The task is to find, among 10 crystals that contain yttrium, one with a mean nearest-neighbour distance of 2.363 Å, give or take 0.040 Å. Each candidate is calculated in turn with PBE in the unnamed code.

Each candidate comes with a known mean atomic mass:

```
candidate,mean atomic mass (u)
Y3AlN4 (R-3m),43.72
LuYO3 (R-3c),62.37
YTaGa6 (I4mm),86.02
YSc3GaN5 (R3m),36.35
Y4As3F3 (P2/m),63.74
Y2AlGa2InN6 (P1),45.26
Y4Sb2Se3 (P-43m),92.90
YV3O6 (R3),33.77
YHg (CsCl type),144.75
YScSn (I4/mmm),84.19
```

Among crystals that contain yttrium, a higher mean atomic mass usually goes with a larger mean nearest-neighbour distance. The search uses this as a guide. The search opens with YTaGa6. Its mean nearest-neighbour distance is 2.831 Å. This is above the target. A candidate with a lower mean atomic mass should help, and Y2AlGa2InN6 has one, at 45.26 u. Its result is 2.008 Å. The last two results define a straight line. It reaches the target at a mean atomic mass of roughly 62.84 u. LuYO3, at 62.37 u, is the nearest candidate left, and it gives 2.173 Å. Following a straight line through the last two points leads to a mean atomic mass of about 82.07 u. Among the remaining crystals, YScSn is closest, at 84.19 u. It yields 3.106 Å. A straight line through the last two results puts the target at a mean atomic mass of about 66.81 u. Of the candidates left, Y4As3F3 comes nearest, at 63.74 u. It gives 2.388 Å. The result falls within the tolerance. This is the crystal the search set out to find.